Given 10 films with (11-20) faces that contain sulfur, we look for one whose ionisation energy equals 4.686 eV within 0.040 eV, calculating candidates one by one with r2SCAN in VASP.

From earlier calculations, the candidates have the following mean nearest-neighbour distance:

| candidate | crystal structure | film | mean nearest-neighbour distance (Å) |
|---|---|---|---|
| CdHgSeS(11-20) | R3m | 4.3 Å | 2.5080 |
| Pb3Se2S(11-20) | P-3m1 | 6.4 Å | 2.8451 |
| KInS2(11-20) | R-3m | 5.8 Å | 2.6626 |
| MgCdS2(11-20) | R-3m | 7.6 Å | 2.4834 |
| Cd2SeS(11-20) | R-3m | 3.9 Å | 2.5272 |
| Pb5Se2S3(11-20) | R-3m | 6.3 Å | 2.7563 |
| NaYS2(11-20) | R-3m | 6.0 Å | 2.6824 |
| CdPbSeS(11-20) | P3m1 | 4.1 Å | 2.6999 |
| SnPb4Te3S2(11-20) | R-3m | 8.8 Å | 2.8703 |
| Sn3TeSeS(11-20) | P3m1 | 8.5 Å | 2.7324 |

Among films with (11-20) faces that contain sulfur, a larger mean nearest-neighbour distance mostly goes with a lower ionisation energy, according to earlier results. The search uses this rule. For Pb3Se2S(11-20), the first candidate, the calculation gives 4.400 eV. The result is below target, so a smaller mean nearest-neighbour distance is called for. Pb5Se2S3(11-20) has 2.7563 Å and comes out at 4.314 eV. Pb5Se2S3(11-20) does not follow the expected trend, and its result lies further from the target. Factors other than the mean nearest-neighbour distance play a part. We continue. Since the result lies below the target, the next candidate should have a smaller mean nearest-neighbour distance. This is KInS2(11-20), with 2.6626 Å, and its calculation gives 4.758 eV. Drawing a straight line through the last two points gives a target mean nearest-neighbour distance of about 2.6778 Å. The candidate closest to this is NaYS2(11-20), with 2.6824 Å. It yields 4.702 eV. The condition is satisfied, and the search is complete after four runs.